**Finding the share of Cs replaced by Rb at which CsI (CsCl type) has the desired entropy at 298 K**

The aim is to find the share of Cs replaced by Rb at which the entropy at 298 K of CsI (CsCl type) comes to 60.05 J/(K·mol of atoms), within 0.10 J/(K·mol of atoms). Calculations with PBEsol in VASP are used for this. The available settings are limited to 0, 33.3, 66.7 and 100 %, and no runs can be made at other values.

At 100 %, the first calculation yields 58.84 J/(K·mol of atoms).
Since the first run was made at an extreme setting and returned a value that was too low, the search can continue in one direction only. The next run used 33.3 % and gave 60.94 J/(K·mol of atoms).
A linear estimate through the two latest runs gives about 62 %. The run at the nearest setting, 66.7 %, yields 60.01 J/(K·mol of atoms).
Since this is within the tolerance, the search is closed, having taken three runs in total.